# Finding the share of Sn replaced by Ge that gives Sn3TeSe3S2 (single layer) its wanted lattice parameter a

This search targets a lattice parameter a of 3.877 Å, within 0.020 Å, for Sn3TeSe3S2 (single layer). The variable is the share of Sn replaced by Ge, and PBE calculations in VASP supply each value. We restrict the runs to 0, 33.3, 66.7 and 100 %, and no intermediate settings are computed.

Starting at 33.3 %, we find 3.728 Å.
The first value is too low, but the way up is not yet clear. A run at 66.7 % gives 3.644 Å.
Going the wrong way with the last step, we try 0 % on the other side instead and find 3.863 Å.
This is within the tolerance of the target value, so the search ends.

The following table collects each run in turn, from first to last.

```
share replaced (%)  a (Å)
33.3                3.728
66.7                3.644
0                   3.863
```